We search 11 crystals of two elements for one with a minimum direct gap of 2.927 eV, within 0.300 eV, and calculate the minimum direct gap with mBJ in VASP for one candidate at a time. The crystal structures come from an earlier relaxation with PBEsol. For every candidate, the mean atomic mass is known in advance. The table lists it.

| candidate | mean atomic mass (u) |
|---|---|
| HgS (P6_3mc) | 116 |
| SiO2 (Pna2_1) | 20 |
| AlSb (zinc blende) | 74 |
| TiO2 (rutile) | 27 |
| Ta2O5 (C2/c) | 63 |
| Si7Pb (Cm) | 50 |
| CaSe (rock salt) | 60 |
| SiSe2 (I-42d) | 62 |
| Li2O (antifluorite) | 10 |
| Ta2O5 (Pmmn) | 63 |
| KH (rock salt) | 20 |

Among crystals of two elements, a higher mean atomic mass mostly goes with a smaller minimum direct gap, according to earlier results. The search uses this to pick candidates.

Our first calculation, for KH, yields a minimum direct gap of 6.125 eV. The last value lies above the target, so the next candidate needs a higher mean atomic mass. We choose SiSe2 (62 u), which gives 3.197 eV. This is the crystal in question, and the search ends after two runs.